NaBiS2 (R-3m): finding the thickness of a film with (11-20) faces that gives a chosen electron affinity

At what thickness of a film with (11-20) faces does the electron affinity of NaBiS2 (R-3m) reach 2.68 eV, within 0.03 eV? Calculations with PBE+D3(BJ) in SIESTA answer this question. The structures used here come from an earlier relaxation with r2SCAN. The settings open to calculation are 4.1, 8.1, 12.2 and 16.3 Å.

The first run, at 4.1 Å, gives 2.35 eV.

The opening run sat at one end of the range of settings. Its value is too low. This leaves only the settings on one side. The search continues with 12.2 Å, which yields 2.87 eV.

The runs at 4.1 Å and 12.2 Å lie on either side of the target. We therefore calculate at 8.1 Å, obtaining 2.69 eV.

The tolerance is satisfied. The search therefore ends.